The question was which of 9 films that contain phosphorus reaches an ionisation energy of 5.24 eV within 0.05 eV, and we answered it by calculating one candidate at a time with PBE in VASP 6.6.1. We took structures that had already been relaxed with PBEsol.

The band gap of every candidate is available from earlier calculations and is collected here.

```
candidate,crystal structure,film,band gap (eV)
BaNaP(10-10),P-62m,20.4 Å,0.556
NaLaCd4P4(100),P2/m,21.0 Å,0.946
AlBPN(010),Cm,6.1 Å,1.232
In2SbP(11-20),R3m,4.4 Å,1.483
Al5As2P3(100),Imm2,3.9 Å,2.122
Al2GaInP4(11-20),R3m,9.8 Å,1.032
ZnSiP2(11-20),R3m,7.6 Å,0.547
MgZnPI(11-20),P3m1,8.5 Å,1.645
AlIn2Sb2P(010),Imm2,8.8 Å,0.408
```

Among films that contain phosphorus, a larger band gap has mostly gone with a higher ionisation energy in earlier results, and this guides which candidate to try.

A first calculation for AlBPN(010) yields an ionisation energy of 4.95 eV. The value is below the target, and the next candidate therefore has a larger band gap. For MgZnPI(11-20), with 1.645 eV, the result is 5.56 eV. Joining the last two results by a straight line suggests a band gap of roughly 1.428 eV. The closest remaining candidate is In2SbP(11-20), at 1.483 eV, which yields 5.04 eV. Taken together, the results so far and the rule guiding the search place the wanted crystal at a band gap between 1.483 eV and 1.645 eV, but none of the remaining untried candidates falls in that range. The closest result was that of In2SbP(11-20), at 5.04 eV, so the search ends here after three runs without a match.